Selection of crystals that contain tin by effective electron mass

Calculations with GLLB-SC in GPAW are used to search 14 crystals that contain tin for an effective electron mass of 0.163 mₑ, within 0.020 mₑ. One candidate is calculated at a time. The calculations were performed on structures that had been relaxed beforehand with r2SCAN. The following table summarises the minimum direct gap of the candidates, taken from earlier calculations.

<table>
<tr><th>candidate</th><th>structure</th><th>minimum direct gap (eV)</th></tr>
<tr><td>Sn3N4</td><td>I-43d</td><td>1.1</td></tr>
<tr><td>HfSnO4</td><td>P4/mmm</td><td>2.9</td></tr>
<tr><td>Ba2TiSnO6</td><td>P4mm</td><td>5.1</td></tr>
<tr><td>Si2Ge3Sn</td><td>Imm2</td><td>0.8</td></tr>
<tr><td>Tl2SnAs2S6</td><td>P-3</td><td>2.1</td></tr>
<tr><td>TiSn3S8</td><td>R-3m</td><td>1.5</td></tr>
<tr><td>Sn4Pb2Se5S</td><td>Cm</td><td>0.4</td></tr>
<tr><td>CdSnO3</td><td>Pnma</td><td>2.6</td></tr>
<tr><td>Ge3Sn3N8</td><td>C2</td><td>1.8</td></tr>
<tr><td>TiSnSe4</td><td>I-4</td><td>1.6</td></tr>
<tr><td>MgSnO3</td><td>Pnma</td><td>4.7</td></tr>
<tr><td>SnSeS</td><td>Cc</td><td>2.9</td></tr>
<tr><td>Si2GeSnO8</td><td>P3</td><td>6.7</td></tr>
<tr><td>HfSnSO2</td><td>P4/mmm</td><td>1.4</td></tr>
</table>

Previous results for crystals that contain tin suggest that a larger minimum direct gap is mostly accompanied by a larger effective electron mass. The next candidate is chosen on this basis.

The first candidate is SnSeS, whose effective electron mass comes out as 0.352 mₑ. Since the result exceeds the target, the next candidate should have a smaller minimum direct gap. This is Sn3N4 (1.1 eV), which gives 0.116 mₑ. Using a linear estimate from the last two results, the target corresponds to a minimum direct gap of about 1.5 eV. TiSn3S8 is closest with 1.5 eV, and its calculation yields 0.575 mₑ. Drawing a straight line through the two most recent results gives a minimum direct gap of roughly 1.1 eV. Among those left, HfSnSO2 (1.4 eV) is nearest and yields 0.168 mₑ. The search is therefore complete, with this crystal as the result after four runs.